### Searching among films that contain niobium for a target electron affinity

The target is an electron affinity of 6.3 eV, within 0.1 eV, among 10 films that contain niobium. Calculations with PBE in CP2K were done for one candidate at a time.

The band gap of each candidate is already known from earlier calculations and is listed in the table below.

```
candidate,crystal structure,film,band gap (eV)
Li2NbBiO6(11-20),R-3,7.9 Å,0.88
Na2TaNbO6(11-20),R-3,11.1 Å,2.81
NbNO(100),I4_1md,5.9 Å,1.22
LaNbO4(001),I4_1/a,5.9 Å,4.20
Y2ScNbO7(010),Cm,9.6 Å,3.72
NbGaO4(100),Cmmm,6.5 Å,1.68
NbMnO4(100),I-4m2,3.9 Å,1.14
TaNbO5(100),Pmn2_1,5.8 Å,2.34
NbSi2BiO8(100),I-4m2,3.4 Å,1.29
ScNbO4(001),I4_1/a,5.3 Å,3.70
```

Earlier results for films that contain niobium show that those with a larger band gap mostly have a smaller electron affinity, and this was used to guide the choice of candidates. The search started with TaNbO5(100), giving an electron affinity of 3.8 eV. The value is below the target, so the next candidate has a smaller band gap. This is Li2NbBiO6(11-20) (0.88 eV), which gives 6.3 eV. As this falls within the tolerance, this crystal is the one sought, and no further crystals were examined.